# The density of states near the Fermi level across crystals that contain barium and the search for a target value

We search 10 crystals that contain barium for one with a density of states near the Fermi level of 0.215 states/eV per atom to within 0.030 states/eV per atom. Candidates are calculated one after another using PBE in GPAW 26.7.0.

The table below lists the known mean atomic mass of every candidate.

| candidate | mean atomic mass (u) |
|---|---|
| BaSrZrNbO6 (P4mm) | 50.51 |
| BaHfGe (P4/nmm) | 129.48 |
| BaHfInSn2 (Cmmm) | 133.61 |
| Ba2TaRuO6 (P4/mmm) | 65.27 |
| BaCoNiAs2 (I-4m2) | 80.96 |
| Ba2Ti2Te3Se3 (P-6m2) | 99.01 |
| BaGaNi2Si (I4mm) | 70.50 |
| BaCuRuAs2 (I-4m2) | 90.36 |
| Ba2MgIrO6 (Fm-3m) | 58.72 |
| BaB2H2 (P-3m1) | 32.19 |

Among crystals that contain barium, a higher mean atomic mass has mostly gone together with a higher density of states near the Fermi level in earlier results, and the choice of candidates is guided by this.

1. A first calculation for BaHfGe yields 1.240 states/eV per atom.
2. The result lies above the target. Moving to a lower mean atomic mass, we calculate BaB2H2 (mean atomic mass 32.19 u) and find 0.045 states/eV per atom.
3. A linear estimate from the last two results places the target near a mean atomic mass of 46.03 u. The closest remaining candidate is BaSrZrNbO6 (50.51 u), which yields 0.233 states/eV per atom.

The search thus ends with this crystal, which meets the target within the tolerance.